Screening crystals that contain platinum by elastic constant C11

The question is which of 14 crystals that contain platinum has an elastic constant C11 of 261 GPa, within 9 GPa. I calculated the elastic constant C11 one candidate at a time with SevenNet-l3i5 in SevenNet 0.13.0.

Here is the formation energy for each candidate, taken from earlier calculations:

| candidate | structure | formation energy (eV/atom) |
|---|---|---|
| Co2Ni2Pt | R3m | 0.040 |
| FeCoNi3Pt3 | P-4m2 | −0.114 |
| CoPtSi4 | R-3m | −0.494 |
| CoNiPt | P3m1 | 0.046 |
| PtRu5 | R32 | 0.009 |
| ScPtSb | half-Heusler | −1.187 |
| PdPt2Si3 | P4mm | −0.549 |
| CoCuPt | P3m1 | 0.026 |
| Al3NiPtIr | P4mm | −0.871 |
| Ti2CuPt | P4/mmm | −0.502 |
| Y2ZnPt | P4/mmm | −0.831 |
| Fe3Pt2 | P4/mmm | −0.225 |
| TiAlCoPt | P4mm | −0.777 |
| Al2Pt9Ge | P-3m1 | −0.562 |

I chose the next candidate using a trend from earlier results: for crystals that contain platinum, a higher formation energy mostly means a higher elastic constant C11.

I began with ScPtSb. Its elastic constant C11 comes out at 145 GPa. The value is too low, so TiAlCoPt is tried next for its higher formation energy of −0.777 eV/atom. It gives 196 GPa. Fitting a straight line to the last two results, the target should be at a formation energy of roughly −0.254 eV/atom. The closest remaining candidate is Fe3Pt2 (−0.225 eV/atom), which gives 186 GPa. That result for Fe3Pt2 goes against the trend, so the formation energy alone doesn't decide it. I continued from this point. To bring the value up, CoNiPt is chosen for its higher formation energy (0.046 eV/atom). Result: 266 GPa. That matches 261 GPa, so this is the crystal I was after, found in four runs.